# Search among crystals of three elements for a given longitudinal speed of sound

Among 12 crystals of three elements, a crystal with a longitudinal speed of sound of 3.946 km/s is sought, within a tolerance of 0.200 km/s. Each candidate is calculated in turn, with SevenNet-l3i5 in SevenNet.

The candidates and their known values of the mean atomic mass are listed below.

```
candidate,structure,mean atomic mass (u)
NbBiO5,Cc,54.6
ScTaS2,P-3m1,72.5
HfGeO4,I4_1/amd,52.5
Hf7TiC5,Cm,104.4
Cs2WCl6,Fm-3m,73.6
SiGe2Sn3,P3m1,88.2
Pt3Te4Se2,Cm,139.3
TaSbO5,P1,54.7
ScAlN2,P4/mmm,25.0
TiNiSi4,R-3m,36.5
La3AlO6,Amm2,54.0
Zn3TeO6,R3,42.0
```

In earlier work on crystals of three elements, crystals with a higher mean atomic mass have mostly shown a lower longitudinal speed of sound. The next candidate is chosen with this in mind.

The search began with TaSbO5. Its longitudinal speed of sound came out as 6.505 km/s.

As the value is too high, the search moved to a higher mean atomic mass, choosing SiGe2Sn3 (88.2 u). The calculation gave 3.890 km/s.

The result matches the target of 3.946 km/s, so this is the crystal that was looked for. The search took two runs.